The aim is the biaxial strain in the (001) plane at which VPtSiGe (Pm) has a volume per atom of 14.893 Å³ (tolerance 0.040 Å³). Runs were done with PET-OMat-S in UPET 0.3.1. Only -3, -1.5, 0, +1.5 and +3 % can be run, and nothing in between.

A first run at 0 % yields 15.327 Å³. The value so far is too high. Since stretching a crystal usually gives it more volume, the next setting to try is -1.5 %, which gives 15.101 Å³. The last two runs, joined by a straight line, reach the target at roughly -2.9 %. At -3 %, the nearest possible setting, the result is 14.886 Å³. That is within the tolerance of the target, so the search stops here after three runs.